**Finding the pressure that gives Ga2O3 (C2/m) a set minimum direct gap**

GPAW 26.7.0 calculations with PBE0@PBE guide the search. The target is a minimum direct gap of 4.54 eV for Ga2O3 (C2/m), within 0.02 eV. We vary the pressure. PBE provides the relaxed structures. The calculations here start from them. Only a fixed set of settings is available: 0, 1.5, 3 and 6 GPa.

We begin with 0 GPa. This gives 4.38 eV. With the first run placed at the extreme end of the range and its result too low, the search could only move in one direction. 1.5 GPa was therefore tried next, giving 4.47 eV. The linear estimate from the last two runs is about 2.7 GPa. The nearest setting we can use is 3 GPa. The result is 4.54 eV. That is close enough to 4.54 eV, and we stop here after three runs.

The table lists every run above in the order it was made.

| pressure (GPa) | minimum direct gap (eV) |
|---|---|
| 0 | 4.38 |
| 1.5 | 4.47 |
| 3 | 4.54 |